Calculations with PBE in CP2K are used to identify which of 9 films that contain carbon reaches a density of states near the Fermi level of 0.12 states/eV per atom, within 0.03 states/eV per atom. The candidates are treated one at a time. Previous calculations have established the mean nearest-neighbour distance of all the candidates, which are summarised in the table below.

| candidate | crystal structure | film | mean nearest-neighbour distance (Å) |
|---|---|---|---|
| NbInC2(001) | – | 9 Å, In at the surface | 2.24 |
| TiC(001) | rock salt | 17.2 Å | 2.13 |
| TaV3C2(10-10) | – | 10 Å, Ta at the surface | 2.02 |
| Co2C(001) | Pnnm | 4.2 Å | 1.84 |
| TaNbC2(110) | P4/mmm | 4.4 Å | 2.14 |
| ZrHfC2(110) | P4/mmm | 9.3 Å | 2.27 |
| NbC(110) | zinc blende | 3.4 Å | 2.01 |
| V3WC2(10-10) | – | 10 Å, W at the surface | 2.01 |
| Zr2AlInC2N2(110) | – | 9 Å, Al at the surface | 2.16 |

For films that contain carbon, earlier work suggests a general tendency: where the mean nearest-neighbour distance is larger, the density of states near the Fermi level is mostly lower. The search makes use of this.

Calculated first, V3WC2(10-10) has a density of states near the Fermi level of 0.59 states/eV per atom. With the value above the target, TiC(001) is chosen for its larger mean nearest-neighbour distance of 2.13 Å. Its result is 0.12 states/eV per atom. With this value close to 0.12 states/eV per atom, the search has found its crystal after two runs.